Which share of In replaced by Ga gives ScInN2 (P2/m) the formation energy we want?

Using PBEsol in ABINIT 10.8.3, I look for the share of In replaced by Ga at which the formation energy of ScInN2 (P2/m) equals −1.12 eV/atom, within 0.01 eV/atom. I can only run the calculations at 0, 33.3, 66.7 and 100 %, so the answer must be picked from these settings.

I begin with 66.7 %, which yields −1.02 eV/atom. I am above the target and do not yet know in which direction to go. At 100 % I get −1.11 eV/atom. That is within the tolerance, which ends the search.